Calculations with PET-OMat-S in UPET determine which strain along [0001] under uniaxial stress brings the volume per atom of ScAl2GaO6 (P-3m1) to 10.423 Å³, within 0.020 Å³. Only the settings -3, -1.5, 0, +1.5 and +3 % are accessible to the calculations.

Run 1 is made at −1.5 %. Result: 10.185 Å³. +1.5 % is chosen next because the value so far is too low and stretching a crystal usually gives it more volume. It gives 10.338 Å³. A straight line through the two latest results gives about +3.2 %. The nearest setting that can be used is +3 %. It gives 10.423 Å³. This is within the tolerance of the target, and the search stops after three runs.